**Locating the volume per atom at which Zr (Pm-3m) reaches a target pressure**

This section describes a search: at which volume per atom does the pressure of Zr (Pm-3m) come to 0 GPa, within 1 GPa? The calculations were done with r2SCAN, using the unnamed code. For this question the available settings are 21.571, 22.552, 23.532, 24.513, 26.474 and 27.454 Å³. Intermediate values cannot be run.

We start at 21.571 Å³ and obtain 11 GPa.

The result so far is too high, and a smaller volume means a higher pressure. On that basis the search continues with 22.552 Å³, which returns 7 GPa.

A linear estimate from the last two runs puts the target near 24.27 Å³. We run at 24.513 Å³, the closest setting available, and get 0 GPa.

The result lies within the tolerance, which completes the search after three runs.

The following table gathers the runs described so far, in the sequence in which they were made.

```
volume per atom (Å³)  pressure (GPa)
21.571                            11
22.552                             7
24.513                             0
```